## On the share of Ti replaced by V required for a given lattice parameter a of TiC (rock salt)

Which share of Ti replaced by V brings the lattice parameter a of TiC (rock salt) to 4.2922 Å, within 0.0090 Å? Calculations with PBEsol in VASP can answer this. No settings other than 0, 33.3, 66.7 and 100 % can be used for the runs.

At 100 %, the calculation gives 4.1192 Å. Since the starting point was an extreme setting and the result was too low, the search can only move in one direction. The next candidate is 66.7 %, and it yields 4.1740 Å. Since the previous step helped but did not suffice, 0 % was tried next and gave 4.2946 Å. This meets the target within the tolerance. The search is complete after three runs.

All of the runs discussed so far are collected in the following table, in the sequence in which they were performed.

```json
[
  {"share replaced (%)": 100, "a (Å)": 4.1192},
  {"share replaced (%)": 66.7, "a (Å)": 4.1740},
  {"share replaced (%)": 0, "a (Å)": 4.2946}
]
```